Our goal was a band gap of 1.895 eV, within 0.020 eV, for ZnS (P6_3mc). The question was which thickness of a film with (10-10) faces gave this, and we found out by calculation with PBE in Quantum ESPRESSO. We could only run calculations at 6.7, 10, 13.3 and 16.7 Å, so we limited the search to these settings.

As a starting point we chose 16.7 Å. The result was 1.810 eV.

We had started at one end of the range, and the result there was already too low. Because no setting lay further out on that side, the search could only continue in the other direction. The next run used 13.3 Å and returned 1.832 eV.

The direction was right and the step too small. A run further on, at 10 Å, gave 1.901 eV.

This met the target of 1.895 eV within the tolerance, so we stopped.